Among 13 crystals that contain oxygen, one is wanted with a density of 5.0 g/cm³, give or take 0.3 g/cm³. The density comes from PBE calculations in VASP 6.6.1, run for one candidate at a time. The table below gives the known mean atomic mass for each candidate.

```
candidate,structure,mean atomic mass (u)
Mg2SO,P3m1,24
YZr2O2,P-3m1,61
Ce2HfO6,P-3m1,62
CdTeO4,P6/mmm,51
CdO3,ReO3 type,40
Hf2NbO2,C2/m,96
Ba5HfO2,R-3m,112
Ga2SnO4,P6_322,46
Sr4HfO,F-43m,91
Na2ZrO2,R-3m,34
NaTa3O3,Cm,88
LiO,P6_3/mmc,11
Cd2SnO3,P4mm,65
```

In earlier results for crystals that contain oxygen, the ones with a higher mean atomic mass mostly had a higher density as well. This serves as a guide for the search.

The search starts with Mg2SO, which gives 2.3 g/cm³. That is below the target. Next comes CdTeO4, with a higher mean atomic mass of 51 u, and it gives 5.3 g/cm³. This crystal is within the tolerance, and the search is complete.